We want to find the biaxial strain in the (001) plane at which HfSn3O8 (C2/m) has a volume per atom of 12.87 Å³, give or take 0.01 Å³. To get there we run SevenNet-l3i5 calculations in SevenNet 0.13.0. Keep in mind that runs are possible only at 0, +0.8, +1.6 and +2.4 %, and at no other setting.

We begin at 0 %, which gives 12.66 Å³. The value so far is too low. We know that stretching a crystal usually gives it more volume, so the next setting should be on the side this points to. That is +0.8 %, and it gives 12.73 Å³. A straight line through the last two runs reaches the target at about +2.40 %. The nearest setting we can use is +2.4 %, and it gives 12.87 Å³. This result is close enough to the target of 12.87 Å³, which ends the search.